This search asks which of 11 crystals that contain gallium has a minimum direct gap of 3.2 eV, within 0.1 eV. We calculate the minimum direct gap with r2SCAN in VASP 6.6.1, one candidate at a time.

The table below shows the volume per atom of each candidate, as found in earlier calculations.

\begin{tabular}{lrr}
\hline
candidate & structure & volume per atom (Å³) \\
\hline
Al2GaN3 & I4/mmm & 8.6 \\
Ga2In2GeO8 & C2/m & 12.5 \\
CaLi3GaTe4 & P-43m & 29.9 \\
GaBiTeS2 & Imm2 & 33.2 \\
Ga7Te10 & R32 & 32.5 \\
Ga4SbP3 & Amm2 & 22.2 \\
MgTiGaIr & F-43m & 14.9 \\
Al2GaInN4 & R3m & 11.9 \\
AlGa2N3 & P-3m1 & 9.0 \\
AlGaIn2S5O & Cm & 19.3 \\
Mg2GaAgS4 & Pmn2\_1 & 22.1 \\
\hline
\end{tabular}

Earlier results for crystals that contain gallium show that those with a larger volume per atom mostly have a smaller minimum direct gap. This guides the choice among the candidates. We start with AlGaIn2S5O, whose minimum direct gap comes out as 1.2 eV. That is too low, so the next candidate has a smaller volume per atom: Al2GaN3, at 8.6 Å³. It gives 4.2 eV. The last two results, joined by a straight line, point to a volume per atom of about 12.2 Å³. Of the candidates left, Al2GaInN4 lies closest with 11.9 Å³. It gives 1.4 eV. A straight line through the last two results puts the target at a volume per atom of about 9.8 Å³. Among the remaining candidates, AlGa2N3 comes nearest (9.0 Å³), and it gives 3.2 eV. That matches the target of 3.2 eV within the tolerance, and the search ends after four runs.